The aim is to identify, among 10 crystals that contain lead, a crystal whose formation energy is -0.498 eV/atom within 0.090 eV/atom. Calculations with r2SCAN in VASP are performed on one candidate at a time.

The mean nearest-neighbour distances of the candidates are known from previous calculations and are given below.

```
candidate    structure  mean nearest-neighbour distance (Å)
Rb2GePbO4           C2                                 2.12
Ti3Co3Si2Pb      P-62m                                 2.38
TaPbNO2         P4/mmm                                 2.19
K2PbPBr           Cmmm                                 2.99
MgPbSeS           Pmm2                                 2.60
Sr3PbO           Pm-3m                                 2.80
SiGePb6O2       P4/mmm                                 2.69
Pb4Se3S          P-6m2                                 2.96
Ba2WPbO6          I4/m                                 2.15
HfTiPb2O6        Fm-3m                                 2.15
```

Prior results for crystals that contain lead suggest that the formation energy is mostly higher where the mean nearest-neighbour distance is larger, and the search makes use of this relation.

1. The search begins with Rb2GePbO4, for which the calculation gives -1.628 eV/atom.
2. This result is too low, so a crystal with a larger mean nearest-neighbour distance is taken next: MgPbSeS, whose mean nearest-neighbour distance is 2.60 Å. It gives -0.942 eV/atom.
3. A straight line through the last two results places the target at a mean nearest-neighbour distance of about 2.91 Å. Among the remaining candidates, Pb4Se3S comes nearest, with 2.96 Å, and gives -0.555 eV/atom.

The value lies within the tolerance of the target, and the crystal sought has been identified after three runs.